For ZnSi2GeN4 (I-4), the pressure was varied to bring the lattice parameter c to 7.957 Å, within 0.008 Å. Each run was a MACE-MPA-0 calculation in MACE. We were able to run the calculations at 0, 1.5, 3 and 6 GPa and at no other settings.

At 0 GPa, the first calculation gave 8.000 Å.
At this point the value was too high. From physics, pressure usually shortens the lattice parameters. Following this, 1.5 GPa was run next and gave 7.958 Å.
As this was close enough to 7.957 Å, the search was finished.